The target here is a band gap of 2.881 eV for SiGeO4 (Cmmm), accepted within 0.010 eV. Runs at different values of the strain along [010] under uniaxial stress are calculated with PBEsol in Quantum ESPRESSO until one meets it. The set of settings for which runs can be carried out is fixed to 0, +1, +2 and +3 %.

A first run is made at 0 %. It gives 3.059 eV.

Because the first run was made at an extreme setting and came out too high, every remaining choice lies on one side of it. The workflow therefore moves to +2 %, and this run returns 2.882 eV.

This value matches 2.881 eV within the tolerance, which ends the search.